Our goal is an estimated Vickers hardness of 4.66 GPa, within 1.00 GPa, and the candidates are 14 crystals that contain silicon. Each is calculated separately with r2SCAN using VASP.

Each candidate's formation energy is available from earlier calculations, and the table that follows sets these values side by side.

```
candidate         formation energy (eV/atom)
Si5Sn (P3m1)                           0.113
Si3C (P-4m2)                           0.231
Si13Ge (R3)                            0.002
Si2Ge (P3m1)                           0.026
SiSn (R-3m)                            0.255
SiC (wurtzite)                        -0.357
SiGe7 (P-43m)                          0.007
Si3Ge5 (P-43m)                         0.013
Si5Sn3 (Amm2)                          0.164
Ge2SiN4 (spinel)                      -0.382
SiGe (P6_3mc)                          0.023
SiSn (P-6m2)                           0.133
Si3Ge2C (Cmc2_1)                       0.076
Si3Sn (C2/m)                           0.098
```

For crystals that contain silicon, earlier results suggest that the formation energy and the estimated Vickers hardness tend to move in opposite directions: a higher formation energy mostly comes with a lower estimated Vickers hardness. This guides the choice of candidates. We start with SiGe7, for which the calculation gives 8.74 GPa. Because the last value is too high, the next candidate should have a higher formation energy. Si3Sn, at 0.098 eV/atom, is chosen and yields 8.14 GPa. That result is too high, so a crystal with a higher formation energy comes next: Si5Sn3, whose formation energy is 0.164 eV/atom. It gives 6.51 GPa. A linear estimate from the last two results places the target at a formation energy of roughly 0.239 eV/atom. Among those left, Si3C, with 0.231 eV/atom, is nearest, and its result is 14.53 GPa. Contrary to the rule of thumb, Si3C takes us further from the target. The formation energy evidently does not decide everything, and we carry on. Since the value lies above the target, we turn to a crystal with a higher formation energy, namely SiSn (R-3m) with 0.255 eV/atom, and obtain 4.26 GPa. Because this result meets the target of 4.66 GPa within the tolerance, this crystal is the one the search was after.